# Tuning the density of ZrH (P4_2/mmc): a search over pressure

At which pressure does the density of ZrH (P4_2/mmc) come to 6.291 g/cm³, within 0.050 g/cm³? Calculations with PBE, run in Quantum ESPRESSO 7.5, are used to find out. Calculations are available only at 0, 3, 6 and 12 GPa.

At 0 GPa, the first calculation gives 5.848 g/cm³. At this stage the result is too low. It is known that pressure raises the density, so the search moved to 3 GPa, which gave 5.996 g/cm³. Still short of the target, though in the right direction. Going further, to 6 GPa, gives 6.136 g/cm³. A linear estimate from the last two runs puts the target at roughly 9.3 GPa. The closest setting available is 12 GPa, and it gives 6.394 g/cm³. The search ends without a match. Settings 6 GPa and 12 GPa are neighbours whose results bracket 6.291 g/cm³, yet both fall outside the tolerance. Of the two, 12 GPa comes closest at 6.394 g/cm³. Linear interpolation puts the target at roughly 9.6 GPa.